**A target Young's modulus among crystals that contain niobium**

Below, 10 crystals that contain niobium are examined one at a time until one has a Young's modulus within 7.00 GPa of 196.50 GPa. Each Young's modulus is calculated with PET-MAD-S 1.6 in UPET. For each candidate, the mean nearest-neighbour distance from earlier calculations is as follows.

| candidate | structure | mean nearest-neighbour distance (Å) |
|---|---|---|
| Ta2NbGe6 | C222 | 2.6547 |
| YNbSi2 | Pmn2_1 | 2.5774 |
| NbAl10W | P321 | 2.7576 |
| TaNb2VN4 | P3m1 | 2.1808 |
| Zr5NbN6 | C2/m | 2.2628 |
| Nb2Mo3N5 | P-6m2 | 2.1956 |
| Nb6BiSb | Pm-3 | 2.7082 |
| HfNbW4C6 | P3m1 | 2.1851 |
| Nb2Ge2BiSb | P4mm | 2.7834 |
| TaNbMoP3 | P3m1 | 2.5004 |

We rely on a trend seen in earlier results for crystals that contain niobium. Those with a larger mean nearest-neighbour distance mostly have a lower Young's modulus.

We start with Ta2NbGe6. Its Young's modulus is 271.86 GPa. The value is too high, which points to a larger mean nearest-neighbour distance. The next choice, Nb2Ge2BiSb at 2.7834 Å, yields 190.99 GPa. The search therefore ends with this crystal.